The aim was to find the biaxial strain in the (010) plane for which Mo2SeS3 (Pmm2) has a band gap of 0.573 eV, to a tolerance of 0.030 eV. Calculations were carried out with PBE+D3(BJ) in GPAW. Runs are available at 0, +1.2, +2.4 and +3.6 % and at no other settings.

We began at 0 %, which yielded 0.736 eV.

An extreme setting was used for the first run, and its value exceeded the target. The remaining candidates therefore all lay to one side of it. Moving to +1.2 % gave 0.588 eV.

With this value inside the tolerance, the search was concluded.